# Picking a crystal by volume per atom from crystals of space group Imm2 that contain rhodium

I look among 9 crystals of space group Imm2 that contain rhodium for one with a volume per atom of 19.32 Å³, to within 0.10 Å³. Each candidate is calculated in turn with MACE-MPA-0 in MACE. I already have the mean atomic mass for each of them:

```
candidate   mean atomic mass (u)
Al2CoRh                       54
Co3NiRh                       68
LaSmPt2Rh2                   148
CoNi3Rh                       68
PdRh3                        104
NbRhIr2O8                     59
Pd3Rh5Mo                     103
PdRh7Mo                      103
Ta2AlRhO8                     52
```

My choice follows earlier results for crystals of space group Imm2 that contain rhodium, in which a higher mean atomic mass mostly came with a larger volume per atom.

For CoNi3Rh, the first candidate, the volume per atom is 11.76 Å³.

Too low. I switch to a higher mean atomic mass, choosing LaSmPt2Rh2 at 148 u: 19.39 Å³.

This is the crystal I was looking for, and the search ends after two runs.